PET-OMAD-S calculations in UPET, one candidate at a time, are used to find which of 10 crystals of space group Cm has a minimum optical phonon frequency of 148.68 cm⁻¹ to within 4.00 cm⁻¹. From earlier calculations, the bulk modulus of each candidate is known:

```
candidate    bulk modulus (GPa)
TaW2Si3Ge3               185.98
TaSi3Ge2C2               141.67
In6SbAs5                  51.29
Al3In2Sb2N3               90.37
Li3V3SeS5                 71.86
NbWSi2Ge2                172.59
AlIn2SbAs2                52.69
Al4SbAs3                  62.14
TaNb5N6                  297.12
YAlInN3                  133.22
```

Among crystals of space group Cm, a higher bulk modulus has mostly gone with a higher minimum optical phonon frequency in earlier results. The search uses this to pick candidates. The first candidate is Al4SbAs3. Its minimum optical phonon frequency comes out as 58.72 cm⁻¹. Too low. TaNb5N6, whose bulk modulus is 297.12 GPa, is higher in bulk modulus and gives 146.75 cm⁻¹. That is within the tolerance around the target of 148.68 cm⁻¹, so this crystal is the answer. The search took two runs.